Setting the biaxial strain in the (001) plane to obtain a given mean nearest-neighbour distance for Si4Ge5Pb (I-4m2)

For Si4Ge5Pb (I-4m2), we search for the biaxial strain in the (001) plane that gives a mean nearest-neighbour distance of 2.4309 Å, within 0.0020 Å, using r2SCAN as implemented in the unnamed plane-wave code. We compute this quantity only at -2, -1, 0, +1 and +2 %.

A first calculation at +1 % gives 2.4529 Å. The value so far is too high. Since stretching a crystal usually moves its atoms apart, the next run uses 0 %, which gives 2.4419 Å.

Drawing a straight line through the two latest results places the target at about -1.0 %. At the nearest setting, -1 %, we find 2.4313 Å. This run satisfies the tolerance and completes the search.